Runs with PBE in VASP 6.6.1 determine at which biaxial strain in the (001) plane the minimum direct gap of SiGe (zinc blende) comes to 1.48 eV, within 0.01 eV. The available settings are limited to -2.4, -1.6, -0.8 and 0 %.

We start at 0 % and obtain 1.28 eV.

With the value of the first run too low at the extreme setting, the search can proceed in one direction only. It continues with -1.6 %, giving 1.42 eV.

By linear estimate from the last two runs, the target lies at about -2.29 %. The run at -2.4 %, the nearest setting available, gives 1.48 eV.

This lies within the tolerance, and the search is complete.